The aim is to find which of 13 crystals that contain magnesium has a band gap of 1.54 eV, to within 0.20 eV. The band gap is calculated for one candidate at a time with RPBE+D3 in GPAW. All structures used here had previously been relaxed with PBE.

Each candidate's mean atomic mass is available beforehand and is given in the table.

<table>
<tr><th>candidate</th><th>structure</th><th>mean atomic mass (u)</th></tr>
<tr><td>MgZn5S6</td><td>Cm</td><td>45.3</td></tr>
<tr><td>Mg2SiGeN4</td><td>Pc</td><td>25.7</td></tr>
<tr><td>Mg2B2O5</td><td>P-1</td><td>16.7</td></tr>
<tr><td>MgZnAl4O8</td><td>F-43m</td><td>23.3</td></tr>
<tr><td>MgCuPI</td><td>P4/mmm</td><td>61.4</td></tr>
<tr><td>MgHgTeSe</td><td>Pmm2</td><td>107.9</td></tr>
<tr><td>MgS</td><td>wurtzite</td><td>28.2</td></tr>
<tr><td>Na2MgSn</td><td>P6_3/mmc</td><td>47.2</td></tr>
<tr><td>MgZnSe2</td><td>P3m1</td><td>61.9</td></tr>
<tr><td>MgSiO3</td><td>R32</td><td>20.1</td></tr>
<tr><td>Mg2Ga2O5</td><td>P2_1/m</td><td>29.8</td></tr>
<tr><td>Mg2SiGeO6</td><td>R3</td><td>24.5</td></tr>
<tr><td>MgCdSe2</td><td>P6_3mc</td><td>73.7</td></tr>
</table>

Earlier results for crystals that contain magnesium show that those with a higher mean atomic mass mostly have a smaller band gap, which guides the choice of candidate.

First, MgSiO3 is calculated: 4.95 eV.

The result exceeds the target, so a crystal with a higher mean atomic mass is needed. MgCdSe2, with 73.7 u, gives 1.46 eV.

This is the crystal that matches 1.54 eV, so the search finishes here.